Screening of crystals of three elements for a specified cohesive energy

The question is which of 10 crystals of three elements has a cohesive energy of 6.0 eV/atom, within 0.1 eV/atom. The cohesive energy is calculated with LDA in the unnamed code, one candidate at a time. The table below gives the known mean atomic mass of every candidate.

| candidate | structure | mean atomic mass (u) |
|---|---|---|
| ZrSiS | P4/nmm | 50 |
| Sc3InN | Pm-3m | 53 |
| In3SbTe2 | Immm | 120 |
| ScOF | P2_1/c | 27 |
| ZnSnN2 | Pna2_1 | 53 |
| ZrGeTe | P4/nmm | 97 |
| Ba2TiO4 | P4/mmm | 55 |
| TiOF2 | P4_2/mmc | 25 |
| HfSiO4 | I4_1/amd | 45 |
| NaNbO3 | Pm-3m | 33 |

Among crystals of three elements, a higher mean atomic mass has in earlier results mostly gone with a lower cohesive energy, which served as a guide in choosing the next candidate.

For Ba2TiO4, the first crystal calculated, the cohesive energy is 7.0 eV/atom. Too high a value calls for a higher mean atomic mass, so ZrGeTe, with 97 u, follows and gives 6.0 eV/atom. This crystal is therefore the one that was sought, and the search ended there.